### Screening single layers by electron affinity

This search asks which of 8 single layers has an electron affinity of 5.71 eV, within 0.06 eV. We calculate the electron affinity with LDA in VASP 6.6.1, one candidate at a time. Each candidate already has a band gap from earlier calculations. The table collects these values.

```
candidate  band gap (eV)
CdCl2                3.9
ZnCd3Cl8             4.0
BiSb3Te6             0.7
HgCl2                2.4
In3TeSeS             1.5
ZrHfPtS6             1.2
ZnCl2                4.6
MoS3                 0.4
```

In earlier results, single layers whose band gap is larger mostly show an electron affinity that is smaller. The choice of candidates relies on this.

1. ZnCl2 comes first and gives an electron affinity of 3.22 eV.
2. The result falls short of the target. We pick MoS3, with a smaller band gap of 0.4 eV, and obtain 5.75 eV.

With this result inside the tolerance, the search is complete.